The goal is to find the biaxial strain in the (110) plane that gives Ba2TiSnO6 (P4/mmm) a minimum direct gap of 1.940 eV, within 0.008 eV. Calculations with LDA in Quantum ESPRESSO are used for this. Results can be computed for -3, -2, -1 and 0 %, but not for any other setting.

At -1 %, the first run gives 2.054 eV. This value is too high. One run does not show which way to go. So a second run is made at 0 %. It gives 2.096 eV. I drew a straight line through the last two results. It meets the target at about -3.7 %. The nearest setting is -3 %, which gives 1.937 eV. This value is close enough to 1.940 eV. No further runs are needed.